Among 9 crystals that contain indium, I looked for one with a mean nearest-neighbour distance of 2.2338 Å, within 0.0200 Å, calculating the mean nearest-neighbour distance with HSE06 in the unnamed code for one candidate at a time.

The mean atomic mass is already known for every candidate and is listed below:

| candidate | mean atomic mass (u) |
|---|---|
| CaInAgSe3 (Cm) | 83 |
| InPd7 (Fm-3m) | 107 |
| ScGa2InS6 (Imm2) | 49 |
| Al3InSe4 (Pm-3m) | 64 |
| In2Cu (I4/mcm) | 98 |
| Al5In3Sb4As4 (Cm) | 79 |
| LaSc3InN5 (Imm2) | 46 |
| LiIn2BiSe2 (I-4m2) | 101 |
| InCu2Au (P4/mmm) | 110 |

To choose the next candidate, I relied on earlier results for crystals that contain indium: those with a higher mean atomic mass mostly show a larger mean nearest-neighbour distance. For InPd7, the first candidate, the result was 2.7932 Å. To bring the value down, the next crystal needed a lower mean atomic mass. I took LaSc3InN5, with 46 u, and the result was 2.2358 Å. This is the crystal I was looking for, so the search ends here.